Finding the biaxial strain in the (010) plane that gives Cd2B2O5 (P-1) the wanted volume per atom

The goal is a volume per atom of 11.83 Å³ for Cd2B2O5 (P-1), with a tolerance of 0.01 Å³, and the setting we vary is the biaxial strain in the (010) plane. Each run is a PET-OMAD-S calculation in UPET. We can only run the calculation at a fixed set of settings, namely 0, +0.5, +1 and +1.5 %.

The first run, at 0 %, gives 11.70 Å³. The value so far is too low. We know that stretching a crystal usually gives it more volume, so the next setting should lie on the side that corrects this. That points to +0.5 %, which gives 11.74 Å³. Using a straight line through the two latest runs, we'd expect the target at about +1.62 %. We run the nearest setting, +1.5 %, and get 11.83 Å³. This is close enough to the target of 11.83 Å³, and we can stop.